Which of the crystals of space group P3m1 that contain tellurium has the wanted lattice thermal conductivity at 300 K

Which of 11 crystals of space group P3m1 that contain tellurium has a lattice thermal conductivity at 300 K of 2.6 W/(m K), within 0.3 W/(m K)? Calculations in VASP with PBEsol answer this, one candidate after another.

The transverse speed of sound of every candidate is known from earlier calculations. It is shown below.

| candidate | transverse speed of sound (km/s) |
|---|---|
| Zn2Cd2TeS3 | 2.0 |
| Cd3Te2S | 1.6 |
| Cd2HgTe3 | 1.4 |
| Zn3Te2S | 2.2 |
| Zn3TeS2 | 2.5 |
| Cd3TeS2 | 1.7 |
| Zn2TeS | 2.3 |
| Mg2Zn2TeS3 | 2.3 |
| MgCdTe2 | 1.6 |
| ZnCd2Te3 | 1.7 |
| MgZnTe2 | 1.8 |

Among crystals of space group P3m1 that contain tellurium, a higher transverse speed of sound mostly goes with a higher lattice thermal conductivity at 300 K. Earlier results show this. We use it to choose the next candidate.

We start with Cd3Te2S. The calculation gives 3.6 W/(m K). This is above the target. A lower transverse speed of sound should help. Cd2HgTe3 has a transverse speed of sound of 1.4 km/s, and its result is 2.4 W/(m K). This crystal meets the target within the tolerance. No further candidates are needed.